## The pressure needed for a chosen Fermi velocity in PtRu (WC type)

For PtRu (WC type), which pressure brings the Fermi velocity to 3.589 ×10⁵ m/s, within 0.007 ×10⁵ m/s? We calculate it with rev-vdW-DF2, using CP2K. The settings we can actually compute are 0, 2, 4, 6 and 8 GPa, and no others.

We start at 0 GPa and get 3.537 ×10⁵ m/s.

The first run used a setting at the end of the range. Its result was too low. Only settings on one side remain. The next run uses 2 GPa. It gives 3.570 ×10⁵ m/s.

The linear estimate from the last two runs is about 3.2 GPa. The nearest setting we can use is 4 GPa: 3.603 ×10⁵ m/s.

So the search ends without a match. 2 GPa and 4 GPa are adjacent settings that bracket 3.589 ×10⁵ m/s, but neither is close enough. Of the two, 4 GPa is closer, giving 3.603 ×10⁵ m/s. A linear estimate puts the crossing at about 3.2 GPa.

Here are all of those runs together, in the order we ran them.

| pressure (GPa) | mean Fermi velocity (×10⁵ m/s) |
|---|---|
| 0 | 3.537 |
| 2 | 3.570 |
| 4 | 3.603 |